# Notes on biaxial strain in the (0001) plane and the target band gap of AlGa2N3 (R3)

Question: at which biaxial strain in the (0001) plane does the band gap of AlGa2N3 (R3) reach 2.119 eV, within 0.020 eV? Calculations with optB88-vdW in VASP are used to find out. Geometries come from an earlier relaxation with PBE. Runs can be done only at -1.2, 0, +1.2 and +2.4 %.

At 0 % the result is 2.451 eV. Since the value is too high and the trend is unknown, a test run follows at +2.4 %: 2.120 eV. That is within the tolerance of the target, so the search stops here.